We sought, among 14 crystals of space group C2/m that contain selenium, one with a density of states near the Fermi level of 0.12 states/eV per atom, within 0.01 states/eV per atom. The density of states near the Fermi level was calculated for one candidate at a time, using LDA in SIESTA. Values of the mean nearest-neighbour distance from earlier calculations are available for all candidates and are collected in the table below.

\begin{tabular}{lr}
\hline
candidate & mean nearest-neighbour distance (Å) \\
\hline
TaPtSe4 & 2.556 \\
TaWSe2S2 & 2.464 \\
TaPt2Te2Se4 & 2.588 \\
HfTaSe4 & 2.599 \\
V3Se4 & 2.463 \\
Co3Se4 & 2.353 \\
NbSn2Se6 & 2.639 \\
BiSbSe3 & 2.740 \\
PdPtSe2 & 2.440 \\
TiSnSe4 & 2.590 \\
NbPt2Se6 & 2.534 \\
TiTaSe2S2 & 2.459 \\
VPt2Se6 & 2.497 \\
TaSnSe2S2 & 2.537 \\
\hline
\end{tabular}

Among crystals of space group C2/m that contain selenium, a larger mean nearest-neighbour distance has mostly gone with a lower density of states near the Fermi level in earlier results. The search was guided by this relation. Starting with Co3Se4, we obtain a density of states near the Fermi level of 0.88 states/eV per atom. With the value above the target, we turned to BiSbSe3, whose mean nearest-neighbour distance is larger at 2.740 Å, giving 0.11 states/eV per atom. No other candidates were needed, because this crystal meets the target of 0.12 states/eV per atom within the tolerance.